Biaxial strain in the (0001) plane and the density of TaAl10Co (R-3)

The biaxial strain in the (0001) plane is sought at which the density of TaAl10Co (R-3) comes to 4.837 g/cm³, to within 0.010 g/cm³. Runs use PET-MAD-S 1.6 with UPET 0.3.1. The answer is limited to the computed settings, which are -2.4, -1.6, -0.8 and 0 %.

The search begins at -1.6 % with a result of 4.810 g/cm³.

The last result is too low. As stretching a crystal usually lowers its density, the next candidate is -2.4 %, whose run gives 4.866 g/cm³. No available setting meets the target. The neighbouring settings -2.4 % and -1.6 % bracket 4.837 g/cm³, yet both results fall outside the tolerance. Setting -1.6 % comes closest with 4.810 g/cm³, and linear interpolation places the target near -1.99 %.